## On the strain along [001] under uniaxial stress required for a given volume per atom of Cu2ZnSnS4 (I-4)

At what strain along [001] under uniaxial stress does the volume per atom of Cu2ZnSnS4 (I-4) reach 19.852 Å³, to within 0.005 Å³? This question is addressed here by calculations with PET-MAD-S 1.6 in UPET. The set of settings at which calculations were possible is limited to -0.8, 0, +0.8 and +1.6 %.

Calculated at 0 %, the value is 19.879 Å³. The search has so far produced a value that is too high. As stretching a crystal usually gives it more volume, the next run is made at −0.8 %, which returns 19.854 Å³. This lies within the tolerance around the target of 19.852 Å³, and the search ends after two runs.